### Screening of films that contain selenium for a target minimum direct gap

Using VASP 6.6.1 and PBEsol, the minimum direct gap of 12 films that contain selenium is calculated one candidate at a time until a value of 1.164 eV within 0.060 eV is found.

The table below lists the mean nearest-neighbour distance of each candidate, taken from earlier calculations.

```
candidate,crystal structure,film,mean nearest-neighbour distance (Å)
Mg2ZnHgSe4(010),Cm,8.4 Å,2.4775
Cd4Te2SeS(11-20),R3m,6.6 Å,2.6209
KHgSe(001),C2/m,7.2 Å,2.9255
HgSe(110),zinc blende,6.5 Å,2.6104
Zn2CdSeS2(100),Imm2,7.9 Å,2.3389
MgZnSeS(11-20),P3m1,10.0 Å,2.3745
Pb5Se2S3(11-20),R-3m,8.5 Å,2.7649
BiSbSe3(010),Cc,14.9 Å,2.6846
Cd5Se2S3(100),I-4m2,8.4 Å,2.5118
CdPbSeS(11-20),R3m,4.1 Å,2.5712
Pb3TeSe2(110),I4/mmm,12.5 Å,2.9446
ZnCdSe2(11-20),R3m,8.3 Å,2.4555
```

The choice is guided by earlier results for films that contain selenium, in which a larger mean nearest-neighbour distance mostly came with a smaller minimum direct gap.

For Cd4Te2SeS(11-20), the first candidate, a minimum direct gap of 1.494 eV is obtained. With the result too high, Pb5Se2S3(11-20) is calculated next, as its mean nearest-neighbour distance of 2.7649 Å is larger. The value obtained is 1.204 eV. This crystal is therefore the one sought, and the search ends after two runs.